The task is to find the pressure at which BaSn2PbO6 (P4/mmm) has a lattice parameter a of 4.00 Å. A deviation of 0.01 Å is allowed. Each run is a calculation with PBEsol, done in VASP. A calculation is possible at 0, 5, 10 and 15 GPa, but at no other setting.

We start at 0 GPa. The result is 4.11 Å. We have a value that is too high. It is known that pressure usually shortens the lattice parameters. This points to 5 GPa as the next setting. That run gives 4.07 Å. Fit a straight line to the last two points. The target falls at about 13.8 GPa. So the next run is at 15 GPa. It gives 4.00 Å. That is within the tolerance, and no further run is needed.